Here I determine the pressure at which LiRh2As (Heusler) reaches a mean nearest-neighbour distance of 2.545 Å, within 0.002 Å, by calculation with r2SCAN in GPAW. I can only carry out calculations at 0, 3, 6 and 12 GPa and at no other setting.

The first run, at 0 GPa, gives 2.559 Å.

With the value too high, I use the fact that pressure usually brings the atoms closer together and pick 3 GPa next. This gives 2.546 Å.

With this I have met the target of 2.545 Å after two runs.